For 10 crystals that contain gallium, the question is which one reaches a shear modulus of 26 GPa within 3 GPa. One candidate after another is calculated with PET-OMat-S, using UPET.

Earlier calculations give the mean nearest-neighbour distance of each candidate, as listed below.

| candidate | mean nearest-neighbour distance (Å) |
|---|---|
| Ti4GaBiC2 (P-6m2) | 2.34 |
| Ga3InSb4 (Amm2) | 2.72 |
| YGaN2 (P-6m2) | 2.19 |
| ScAl2GaN4 (R-3m) | 2.10 |
| Y2AlGaP4 (Cm) | 2.47 |
| Sc2GaIn3N6 (Cm) | 2.22 |
| Hf6Ga2W (P-62m) | 2.83 |
| SrGaCuP2 (I-4m2) | 2.61 |
| AlGa5In2As8 (Cm) | 2.51 |
| ScAl2GaInN5 (Cm) | 1.96 |

Previous results show a trend within crystals that contain gallium: a larger mean nearest-neighbour distance mostly goes with a lower shear modulus. The search uses this to choose.

The first candidate is YGaN2, with a calculated shear modulus of 44 GPa. Since the result exceeds the target, the next candidate is Ti4GaBiC2, with a larger mean nearest-neighbour distance of 2.34 Å. Its result is 73 GPa. Against expectation from the mean nearest-neighbour distance, the value for Ti4GaBiC2 lies further from the target. Other factors evidently play a part, and the search continues. A larger mean nearest-neighbour distance is needed after this high result, and SrGaCuP2, at 2.61 Å, is calculated next, giving 24 GPa. Since its value falls within the tolerance, this crystal is the one sought.